At which share of Se replaced by S does the Young's modulus of SrSe (rock salt) reach 74 GPa, within 1 GPa? We answer this with PBEsol calculations in GPAW. The available runs cover 0, 50, 75 and 100 %, and no other settings.

At 100 %, the first calculation gives 85 GPa. Our first run sat at the end of the range of settings, and its value came out too high. Only settings on one side remain, so we try 50 % next, which gives 78 GPa. A straight line through the last two runs reaches the target at about 21 %. The nearest available setting is 0 %, which gives 72 GPa. The search ends without a match. The target of 74 GPa lies between the results for 0 % and 50 %, which are neighbours among the available settings, and both miss the tolerance. Of the two, 0 % comes closest with 72 GPa. Drawing a straight line between them puts the target at about 17 %.

The table gives the complete set of runs described above, from first to last.

```
share replaced (%),Young's modulus (GPa)
100,85
50,78
0,72
```